### Target mean nearest-neighbour distance for NiCuRu (Imm2): search over pressure

We search for the pressure that brings the mean nearest-neighbour distance of NiCuRu (Imm2) to 2.542 Å, allowing 0.001 Å, using rev-vdW-DF2 in CP2K. The available runs cover 0, 2.5, 5, 7.5 and 10 GPa and no other settings.

We start at 0 GPa and obtain 2.557 Å. So far the result is too high. It is known that pressure usually brings the atoms closer together. This points to 2.5 GPa as the next setting, which yields 2.550 Å. A linear estimate from the last two runs puts the target near 5.4 GPa. We run at 5 GPa, the closest available setting, and obtain 2.543 Å. The result is close enough to 2.542 Å, and no further runs are needed.